Looking through films that contain niobium for a target density of states near the Fermi level

Among 14 films that contain niobium, one with a density of states near the Fermi level of 0.92 states/eV per atom, within 0.02 states/eV per atom, is wanted. The calculations are done with PBEsol in GPAW 26.7.0, candidate by candidate.

We start from the mean nearest-neighbour distance of each candidate, which earlier calculations have already provided:

```
candidate      crystal structure                     film  mean nearest-neighbour distance (Å)
Ta2NbC3(001)                Immm                   18.9 Å                               2.1867
NbWSi3Ge(010)               Amm2                    6.9 Å                               2.5755
Nb2AlC(11-20)           P6_3/mmc                    4.6 Å                               2.2649
TiTaNbC3(010)               Imm2                    6.6 Å                               2.1313
NbMo(110)              CsCl type                   13.6 Å                               2.7208
NbW2(10-10)            CdI2 type                   15.6 Å                               2.6681
TaNbAsP(100)                Imm2                    6.7 Å                               2.4720
TiNbRu2(110)             Heusler                    8.7 Å                               2.5955
TiNbO4(100)                    –   10 Å, O at the surface                               1.9140
NbFeCoSi(110)              F-43m                    6.2 Å                               2.4261
TiNbSi4(100)                Amm2                    5.3 Å                               2.4883
NbW2Mo4(0001)                  –  13 Å, Nb at the surface                               2.6334
Ta2NbGe6(001)               C222                   20.3 Å                               2.6241
TaNb(100)                   Cmmm                    8.2 Å                               2.7387
```

In earlier results for films that contain niobium, the mean nearest-neighbour distance and the density of states near the Fermi level mostly rise together, so a larger mean nearest-neighbour distance points to a higher density of states near the Fermi level. This guides the choice.

First, we calculate NbFeCoSi(110). The result is 0.82 states/eV per atom. Too low. The next choice is NbWSi3Ge(010), with a larger mean nearest-neighbour distance of 2.5755 Å, and it yields 0.73 states/eV per atom. Here the rule of thumb fails: the result for NbWSi3Ge(010) lies further from the target. Other things besides the mean nearest-neighbour distance matter, and we go on. Since the result is below the target, we look for a larger mean nearest-neighbour distance. NbMo(110), at 2.7208 Å, gives 0.80 states/eV per atom. That is too low. Moving to a larger mean nearest-neighbour distance, we take TaNb(100), whose mean nearest-neighbour distance is 2.7387 Å. Its result is 0.91 states/eV per atom. Since this is close enough to 0.92 states/eV per atom, we have found the crystal and stop here after four runs.